## A target minimum direct gap among crystals of three elements

Which of 12 crystals of three elements has a minimum direct gap of 2.5 eV, within 0.1 eV? We calculate the minimum direct gap for one candidate at a time, with PBE+D3 in CP2K. All structures are first relaxed with PBEsol. Only then do we compute the values. For all candidates the mean atomic mass is known in advance. Here it is:

```
candidate	structure	mean atomic mass (u)
InAlN2	Pna2_1	42.5
Cd4HgS5	P6_3mc	81.1
CaClF	P4/nmm	31.5
AlGa2P3	P3m1	43.2
GaAlN2	Cm	31.2
MgZn3S4	I-42m	43.6
Si2P2O	Cmc2_1	26.8
AlGa4N5	R3m	37.6
Al5In2Sb7	I-4m2	86.9
Mg5Zn2O7	C2/m	26.0
Si3GeO8	R3m	23.7
CdSO4	Pmn2_1	34.7
```

For crystals of three elements, earlier results link the two properties: when the mean atomic mass is higher, the minimum direct gap is mostly smaller. We choose candidates with this in mind.

Candidate one is CdSO4. The calculation gives 3.6 eV.

We need a lower value, so we move to a higher mean atomic mass. MgZn3S4 has 43.6 u and gives 2.4 eV.

This is within the tolerance of the target, and the search stops after two runs.